Which of 11 crystals of two elements has a Debye temperature of 339.55 K, within 10.00 K? To find out, the Debye temperature is calculated with PET-OMAD-S in UPET 0.3.1 for one candidate at a time. As a starting point, the volume per atom of each candidate is taken from earlier calculations and shown in the table.

| candidate | structure | volume per atom (Å³) |
|---|---|---|
| Ge11C | Cm | 20.71 |
| GeC | zinc blende | 11.89 |
| ZrSe | WC type | 19.43 |
| NbNi3 | I4/mmm | 11.91 |
| PdIr3 | Cu3Au type | 14.12 |
| KBr | rock salt | 35.11 |
| ScPd | CsCl type | 17.40 |
| W3Mo | Fm-3m | 15.61 |
| NbGe2 | P6_222 | 15.87 |
| Ta2Nb | CdI2 type | 17.65 |
| HfC | rock salt | 12.25 |

In the search that follows, one guide is the trend seen earlier for crystals of two elements: where the volume per atom is larger, the Debye temperature is mostly lower.

1. For GeC, the first candidate, the calculation gives 703.56 K.
2. With the last value too high, Ge11C is taken next, as its volume per atom (20.71 Å³) is larger. The calculation yields 336.99 K.

This crystal is the one sought, and the search ends after two runs.